We have 12 crystals of space group R32 and want the one whose mean nearest-neighbour distance is 1.583 Å, within 0.050 Å. Each candidate gets its own PBEsol calculation in VASP, one after another. We already know the mean atomic mass of all the candidates:

| candidate | mean atomic mass (u) |
|---|---|
| AlGa3O6 | 33 |
| Ta3P2C | 103 |
| GaAu5 | 176 |
| NaLiTa2O6 | 49 |
| GaIn3O6 | 51 |
| Pb5Sb | 193 |
| LaLu2YO6 | 67 |
| LaAl2BiO6 | 50 |
| KLiTa2O6 | 50 |
| KBe2BH2O3 | 13 |
| RbLiTa2O6 | 55 |
| SiO2 | 20 |

Among earlier results for crystals of space group R32, those with a higher mean atomic mass mostly have a larger mean nearest-neighbour distance, so that is what guides the choice here.

First up is AlGa3O6, which gives 1.915 Å. The result is too high, so a crystal with a lower mean atomic mass comes next: KBe2BH2O3, with a mean atomic mass of 13 u. It gives 1.559 Å. That settles it: this crystal is the one we were looking for.